Using PBE in CP2K, we determined the biaxial strain in the (10-10) plane required for the band gap of Zn2GeSnO6 (R3) to equal 1.391 eV within 0.010 eV. The structures were not relaxed in this step but had already been optimised with PBEsol. Runs are available at -0.75, 0, +0.75 and +1.5 % and at no other settings.

The search started at 0 %, where the value obtained was 1.366 eV.

The result lies below the target. To establish the trend, a second point was calculated at −0.75 %, giving 1.432 eV.

Although the target of 1.391 eV is bracketed by the results for −0.75 % and 0 %, two neighbouring settings, neither lies within the tolerance, so the search stops without a match. The closest result is 1.366 eV, obtained with 0 %. Interpolating linearly, the target would be reached at roughly −0.28 %.